Among 15 crystals of space group P2/m, one with a formation energy of −1.9406 eV/atom, within 0.0800 eV/atom, is sought. Calculations use PBE in SIESTA, for one candidate at a time.

For each candidate, the volume per atom is known from earlier work. The table collects these results.

| candidate | volume per atom (Å³) |
|---|---|
| AgAu2Pt | 17.240 |
| NiAu3Sn4 | 22.322 |
| Ba2Mg3Zr2Co2 | 25.264 |
| HfTiNbRuN4 | 10.687 |
| BaNiPdAs2 | 21.439 |
| TiTaNb2Re4 | 16.114 |
| MgZn4CdO6 | 10.660 |
| Pb8TeSe6S | 30.877 |
| MgInTe2I | 34.167 |
| HfTiNbVN4 | 10.468 |
| Rb2Cd8AsP5 | 26.351 |
| TiTaV2O8 | 10.841 |
| TiVW2 | 15.619 |
| Mg5Zn | 21.043 |
| Co3NiTe4 | 18.362 |

Earlier work on crystals of space group P2/m shows a trend. A larger volume per atom mostly comes with a higher formation energy. The next candidate is chosen with this in mind.

TiTaV2O8 is calculated first. It gives −2.6818 eV/atom. The value falls short of the target. A larger volume per atom is called for. AgAu2Pt has 17.240 Å³ and gives −0.0019 eV/atom. Too high. The next candidate should have a smaller volume per atom. TiVW2, at 15.619 Å³, gives −0.0340 eV/atom. The target was −1.9406 eV/atom. By the data and the search rule, the wanted volume per atom lies between 10.841 Å³ and 15.619 Å³. None of the remaining candidates lies in this range. The closest was TiTaV2O8, at −2.6818 eV/atom. So the search found no crystal.